To find which of 12 crystals that contain tin reaches a volume per atom of 26.917 Å³ within 0.600 Å³, we ran PBEsol calculations in GPAW, one candidate at a time.

Each candidate's mean atomic mass was available before the search:

| candidate | mean atomic mass (u) |
|---|---|
| SnO2 (Imma) | 50 |
| Na2MoSnO6 (R-3) | 36 |
| SiSn3C4 (P-43m) | 54 |
| CdAg2Sn (F-43m) | 112 |
| TiSn3Te4S4 (C2/m) | 87 |
| HfSnO4 (P2_12_12) | 60 |
| Si11Sn3C2 (Cm) | 43 |
| Ni6MoSn (Pmm2) | 71 |
| Ca2GeSn (Amm2) | 68 |
| CdSnO3 (Pnma) | 56 |
| ZrSnSe2S2 (Cmm2) | 72 |
| GeSnO4 (Pmmm) | 43 |

Among crystals that contain tin, a higher mean atomic mass had mostly gone with a larger volume per atom in earlier results, and we chose candidates accordingly.

First calculated was SnO2, with a volume per atom of 21.510 Å³.

This was too low, so a crystal with a higher mean atomic mass came next: Ca2GeSn, whose mean atomic mass is 68 u. It gave 26.802 Å³.

That matched the target of 26.917 Å³, and no further crystals were checked.